Which biaxial strain in the (001) plane brings the density of NaTmO2 (I4_1/amd) to 6.882 g/cm³, give or take 0.020 g/cm³? Runs with PBE in VASP settle it. The available runs cover -3, -1.5, 0, +1.5 and +3 % and nothing in between.

The first run, at +3 %, gives 6.668 g/cm³. It is known that stretching a crystal usually lowers its density. With the current value too low, the search moves to +1.5 % and obtains 6.772 g/cm³. The last two results, joined by a straight line, suggest about −0.1 %. At 0 %, the nearest setting on offer, the value is 6.873 g/cm³. This lies close enough to the target to end the search.